Question: at which shear strain between [001] and [110] does the mean nearest-neighbour distance of Si (diamond) reach 2.357 Å, within 0.001 Å? Calculations with SCC-DFTB in DFTB+ 25.1 answer it. Runs can be made only at 0, +1.5, +3 and +4.5 %. Settings in between cannot be run.

At 0 %, the first run gives 2.364 Å. A value that is too high at an end setting leaves one direction open. The search takes that direction. +1.5 % gives 2.357 Å. The result is close enough to the target 2.357 Å. No further run is needed.